Target: an in-plane stress of 16.50 GPa for ZrN (rock salt), to within 2.00 GPa. Variable: biaxial strain in the (001) plane. Calculations: LDA, CP2K 2026.2. Calculations are available only at -3, -1.5, +1.5 and +3 %.

Run 1: +1.5 %, result 9.61 GPa. It is known that more stretching needs more tensile stress. As the value so far is too low, the search continued with +3 %. The result was 17.28 GPa. This is within the tolerance of the target, and the search ends. Exactly 16.50 GPa corresponds, by interpolation between the runs, to about +2.85 %.